Question: which of the 10 silicon-doped crystals reaches a substitution energy of 1.92 eV, within 0.10 eV? It is answered by calculating one candidate at a time with MACE-MPA-0+D3(BJ) in MACE. For each candidate, earlier calculations provide the change in volume per atom:

```
candidate    crystal structure                      defect  change in volume (%)
AlBN2                     P3m1  Si-doped, cell of 36 atoms                  2.26
B3AsP2                    Pmm2  Si-doped, cell of 24 atoms                  3.62
Al3GaIn2N6                P3m1  Si-doped, cell of 36 atoms                  3.99
Al3InO6                     R3  Si-doped, cell of 40 atoms                 −0.25
Ga2In2TeSe3               P3m1  Si-doped, cell of 32 atoms                 −0.56
Sr3P4                     Fdd2  Si-doped, cell of 28 atoms                  0.47
Ga4Te3S                     Cm  Si-doped, cell of 32 atoms                 −0.26
MgGeP2                  Pna2_1  Si-doped, cell of 32 atoms                 −0.68
B6P                       R-3m  Si-doped, cell of 28 atoms                  2.63
AlGaCu2O4                P-3m1  Si-doped, cell of 32 atoms                 −1.85
```

Guide for the choice: in earlier results for silicon-doped crystals, the substitution energy is mostly higher where the change in volume per atom is larger.

The search begins with Si-doped Ga2In2TeSe3, which gives 0.91 eV. Below the target: a larger change in volume per atom is needed, and Si-doped Sr3P4, at 0.47 %, gives 0.89 eV. This is a step in the wrong direction: Si-doped Sr3P4 does not follow the rule of thumb, showing that change in volume per atom is not the only factor. The search continues. Since the value is too low, the search moves to a larger change in volume per atom. The choice is Si-doped AlBN2 (2.26 %), which gives −0.53 eV. The rule of thumb fails for Si-doped AlBN2, whose result moved away from the target. Since change in volume per atom does not settle it alone, the search goes on. Since the value is too low, the search moves to a larger change in volume per atom. The choice is Si-doped Al3GaIn2N6 (3.99 %), which gives 4.38 eV. By a linear estimate from the last two results, the target lies at a change in volume per atom near 3.12 %. Closest among the rest is Si-doped B6P, at 2.63 %, which gives 1.98 eV. That matches the target of 1.92 eV, and the search stops after five runs.